To find the share of K replaced by W for which the volume per atom of K (bcc) is 15.4 Å³ (within 0.6 Å³), I ran a series of PBEsol calculations in VASP 6.6.1. Only 0, 50, 75 and 100 % can be used as settings.

At 0 %, the first calculation yields 70.8 Å³. First run: an extreme setting, and the value is too high. There is nothing further out in that direction, so the search moves the other way. 75 % gives 17.3 Å³. Since the last step did not go far enough, I moved on to 100 % and obtained 15.7 Å³. This is within the tolerance of the target, so I stopped the search here.

All runs discussed above are listed in the table that follows, from first to last.

```
share replaced (%)	volume per atom (Å³)
0	70.8
75	17.3
100	15.7
```